This search goes through 10 crystals that contain sodium to find one with a band gap of 2.295 eV within 0.200 eV. The calculations use PBE0@PBE in GPAW, one crystal at a time. Structural relaxation had been done separately, with PBEsol, prior to the calculations reported here. Each candidate's mean atomic mass, which is known beforehand, is given below.

```json
[
  {"candidate": "Na3YIn2S6", "structure": "C2/m", "mean atomic mass (u)": 48.32},
  {"candidate": "Na2HfMoO6", "structure": "R3", "mean atomic mass (u)": 41.64},
  {"candidate": "NaTlSb2S4", "structure": "C2/m", "mean atomic mass (u)": 74.89},
  {"candidate": "Na5InSe2S2", "structure": "P2_1", "mean atomic mass (u)": 45.18},
  {"candidate": "Na4SnO3", "structure": "Cc", "mean atomic mass (u)": 32.33},
  {"candidate": "NaCl", "structure": "rock salt", "mean atomic mass (u)": 29.22},
  {"candidate": "NaHO", "structure": "P2_1/m", "mean atomic mass (u)": 13.33},
  {"candidate": "BaNaP", "structure": "P-62m", "mean atomic mass (u)": 63.76},
  {"candidate": "NaAsF6", "structure": "R-3", "mean atomic mass (u)": 26.49},
  {"candidate": "Na4Mg3ZnAs4", "structure": "I-42m", "mean atomic mass (u)": 44.16}
]
```

Since earlier results for crystals that contain sodium show that a higher mean atomic mass mostly goes with a smaller band gap, the mean atomic mass serves as a guide in this search. The first candidate is NaAsF6, and its band gap comes out as 8.626 eV. That is above the target, so we choose NaTlSb2S4, whose mean atomic mass of 74.89 u is higher. It gives 1.296 eV. From a linear estimate through the last two results, the target lies near a mean atomic mass of 68.29 u. The closest remaining candidate is BaNaP, at 63.76 u, which gives 2.200 eV. This crystal is the one sought, and the search ends with three runs in total.